The question is at which biaxial strain in the (001) plane the volume per atom of RbBr (rock salt) reaches 42.4 Å³, within 0.1 Å³. I answered it with PET-MAD-S 1.6 calculations in UPET. The settings available to me are -1.6, -0.8, 0, +0.8 and +1.6 %, and nothing in between.

Starting at 0 %, I got 41.7 Å³. Right now the value is too low. Since stretching a crystal usually gives it more volume, I moved to +1.6 %. The value there is 43.0 Å³.

The linear estimate from the last two runs is about +0.86 %. I used +0.8 %, the closest setting, and got 42.4 Å³. This one is within the tolerance. The search is finished.